I ask at which strain along [1-100] under uniaxial stress the volume per atom of MoTeS (R3m) reaches 21.239 Å³, within 0.020 Å³, and answer this with r2SCAN+D3(BJ) calculations in the unnamed plane-wave code. The settings available to me were -1, 0, +1 and +2 %, and I have no results in between.

I begin at 0 %, where I find 21.082 Å³.
At this point my result was too low. It is known that stretching a crystal usually gives it more volume, so the next setting I chose was +1 %, and it yielded 21.194 Å³.
Moving on in the same direction to +2 %, since the last step fell short, I find 21.308 Å³.
The search ended without a match. Between the adjacent settings +1 % and +2 %, the result passes through 21.239 Å³, but neither run falls within the tolerance. Of the two, +1 % comes closest with 21.194 Å³. Interpolating linearly, I estimate that the target corresponds to about +1.4 %.